**The strain along [0001] under uniaxial stress at which Li2TaNbO6 (R3) attains a chosen density**

Here the question is at which strain along [0001] under uniaxial stress the density of Li2TaNbO6 (R3) comes to 5.800 g/cm³ (within 0.005 g/cm³). Calculations with PBE in SIESTA provide the answer. Runs are available at -1, 0, +1 and +2 % and at no other settings.

Beginning at 0 %, we find 5.844 g/cm³. The value so far is too high. Since stretching a crystal usually lowers its density, the next run moved to +1 %, which gave 5.815 g/cm³. The last step went the right way but not far enough, so we continued to +2 %. This gives 5.788 g/cm³. Between +1 % and +2 %, two neighbouring settings, the result passes through 5.800 g/cm³, yet neither run is within the tolerance. We therefore report +2 % as the closest, at 5.788 g/cm³, and note that linear interpolation gives about +1.6 %.